**Adjusting the minimum direct gap of K2NaCl3 (P-3m1) by varying the biaxial strain in the (0001) plane**

The question is at which biaxial strain in the (0001) plane the minimum direct gap of K2NaCl3 (P-3m1) reaches 4.94 eV, within 0.01 eV. Calculations with PBEsol in VASP 6.6.1 provide the answer. Calculations are available only at -1.5, -0.75, 0, +0.75 and +1.5 %, so the search is confined to these settings.

Starting at 0 %, the calculation gives 4.98 eV. The result lies above the target. To find out which way to go, a further run at +1.5 % was performed, which gives 4.89 eV. According to a linear estimate from the last two runs, the target lies near +0.67 %. At +0.75 %, the nearest setting available, the calculation yields 4.94 eV. That result falls within the tolerance, which brought the search to an end.